### Which of the films with (11-20) faces has the wanted ionisation energy

The goal is an ionisation energy of 5.05 eV, with a tolerance of 0.05 eV, among 12 films with (11-20) faces. We work through them one by one with SCAN calculations in VASP 6.6.1. Before these calculations, the crystal structures had already been relaxed with PBEsol. We can start from what earlier calculations tell us, namely the band gap of each candidate:

| candidate | crystal structure | film | band gap (eV) |
|---|---|---|---|
| Zn2Cd2TeS3(11-20) | – | 8 Å, Te at the surface | 2.60 |
| Al2GaInP4(11-20) | P3m1 | 7.8 Å | 2.12 |
| B2PN(11-20) | P3m1 | 8.6 Å | 1.03 |
| Hg2SeS(11-20) | P3m1 | 8.5 Å | 1.05 |
| MgZn2Te3(11-20) | P3m1 | 8.7 Å | 2.42 |
| Al4C3(11-20) | R-3m | 8.3 Å | 1.16 |
| Pb2SeS(11-20) | P3m1 | 10.1 Å | 1.66 |
| AlGaInSb3(11-20) | P3m1 | 4.4 Å | 1.25 |
| MgGeN2(11-20) | P3m1 | 8.0 Å | 1.03 |
| BeO(11-20) | wurtzite | 8.1 Å | 6.75 |
| Zn2TeSe(11-20) | P3m1 | 10.3 Å | 2.06 |
| GaAlSb2(11-20) | R3m | 8.7 Å | 0.74 |

Earlier results for films with (11-20) faces show that those with a larger band gap mostly have a higher ionisation energy. That gives us a way to choose the next candidate.

First we calculate Al4C3(11-20). The result is 4.92 eV. Since that's too low, we look for a larger band gap. For AlGaInSb3(11-20) the band gap is 1.25 eV, and the result is 5.06 eV. Since the result is within the tolerance of the target value, this is the crystal we wanted.